Which of the crystals of four elements has the wanted Debye temperature

The search covers 11 crystals of four elements. The goal is a Debye temperature of 193 K, within 20 K. Each candidate is calculated in turn with r2SCAN in VASP. The mean atomic mass of each candidate is listed below. These values are already known.

| candidate | mean atomic mass (u) |
|---|---|
| TiPbBi2O6 (R3) | 76.90 |
| AlAgHg2Te4 (I-42m) | 130.80 |
| BaSrZr2O6 (P4/mmm) | 50.34 |
| Al4SeC2S (I-4) | 30.37 |
| Be2Cd3Se4S (I-4m2) | 70.32 |
| CaTaNO2 (P4/mmm) | 53.41 |
| Al2GaInSb4 (P-4m2) | 90.69 |
| SiGeSn2O8 (Pmmm) | 38.84 |
| GaIn2AsP2 (Cm) | 72.71 |
| Mg2SiSnAs4 (I-4) | 61.89 |
| AlInAsP (P3m1) | 61.92 |

The candidates are crystals of four elements. In earlier results for such crystals, a higher mean atomic mass mostly went with a lower Debye temperature. This rule guides the search. The first candidate is SiGeSn2O8. Its Debye temperature comes out at 663 K. The result lies above the target. Next is AlAgHg2Te4, with a higher mean atomic mass of 130.80 u. It gives 160 K. The result lies below the target. Next is Al2GaInSb4, with a lower mean atomic mass of 90.69 u. It gives 258 K. After three runs, the search stops here. The wanted crystal should have a mean atomic mass from 90.69 u to 130.80 u. This follows from the results so far and the search rule. No remaining candidate lies in that window. The closest result was for AlAgHg2Te4, with 160 K.